We want to know at which thickness of a film with (101) faces the mean nearest-neighbour distance of CoSn2 (I4/mcm) reaches 2.606 Å, within 0.003 Å. We answer this with PET-OMat-S calculations in UPET 0.3.1. Runs are available at 4.1, 6.1, 8.2 and 10.2 Å and at no other settings.

At 4.1 Å, the starting point, the calculation yields 2.584 Å. With the starting setting at the edge of what is available and its result below the target, the search can only proceed in one direction. It moves to 8.2 Å, where the calculation returns 2.627 Å. The target is bracketed by the runs at 4.1 Å and 8.2 Å. A run at 6.1 Å, in between, gives 2.607 Å. With this result inside the tolerance, we stop after three runs.